The biaxial strain in the (001) plane required for the volume per atom of Zr2ZnAl2Ni (C2/m) to reach 16.458 Å³, within a tolerance of 0.030 Å³, is located by a series of PBEsol runs in GPAW. Runs could be performed at -3, -2, -1 and 0 % only.

At -3 %, a value of 15.916 Å³ is obtained. The value obtained so far was too low. Since stretching a crystal usually gives it more volume, the search was moved to -2 %, where 16.118 Å³ was obtained.

A straight line through the last two runs reaches the target at about -0.3 %. The nearest available setting, 0 %, gives 16.466 Å³. With this value, the target of 16.458 Å³ is reached within the tolerance after three runs, and the search was stopped.